Calculations with rSCAN in VASP 6.6.1 were used to determine at which pressure the band gap of Ga7Te10 (R32) came to 0.94 eV, within 0.01 eV. The structures used here had previously been relaxed with r2SCAN. Runs could be performed only at 0, 2, 4, 6 and 8 GPa.

Starting at 0 GPa, the first result was 1.14 eV. Since the first run was at the limit of the range and gave too high a value, every remaining candidate lay on one side of it. The following run used 2 GPa and returned 1.11 eV. That step moved towards the target without reaching it, and a run further on, at 4 GPa, gave 1.05 eV. A straight line through the last two runs reached the target at about 7.7 GPa. The nearest available setting was 8 GPa, which gave 0.92 eV. With the target between the results at 4 GPa and 8 GPa, the next run was placed at 6 GPa and gave 0.98 eV. For 6 GPa and 8 GPa, two neighbouring settings, the results enclosed the target of 0.94 eV without either coming within the tolerance. I therefore recorded 8 GPa as the closest, with 0.92 eV. Along a straight line between the two results, the target was reached at about 7.3 GPa.